This search looked for the biaxial strain in the (001) plane that brought the maximum zone-centre phonon frequency without LO shift of Na2CO3 (C2/m) to 1406.74 cm⁻¹, within 1.00 cm⁻¹, using PBE calculations in the unnamed code. No runs were possible at settings other than -1.5, -0.75, 0, +0.75 and +1.5 %.

The search began at -1.5 %, which gave 1412.87 cm⁻¹. The value from the first run, made at the edge of the available settings, was too high. This left settings on one side only. 0 % came next and gave 1401.70 cm⁻¹. The straight line through the two latest points met the target at about -0.68 %. At -0.75 %, the nearest available setting, the result was 1407.28 cm⁻¹. That value was close enough to 1406.74 cm⁻¹, and the search stopped there, having taken three runs.